At which biaxial strain in the (0001) plane does the volume per atom of ZnSe (wurtzite) reach 23.765 Å³, within 0.060 Å³? I answer this with vdW-DF-cx calculations in SIESTA. The settings I can compute are limited to 0, +1, +2 and +3 %.

Run one, at +3 %: 24.245 Å³. The value so far is too high. Since stretching a crystal usually gives it more volume, I moved to +1 %, which gives 23.630 Å³. The results at +1 % and +3 % bracket the target. I try +2 % in between and get 23.940 Å³. I stop here without a hit. The target, 23.765 Å³, falls between the results for the adjacent settings +1 % and +2 %, and neither result is close enough. I record +1 % as the closest, with 23.630 Å³, and a linear estimate of about +1.4 % for the point where 23.765 Å³ would be reached.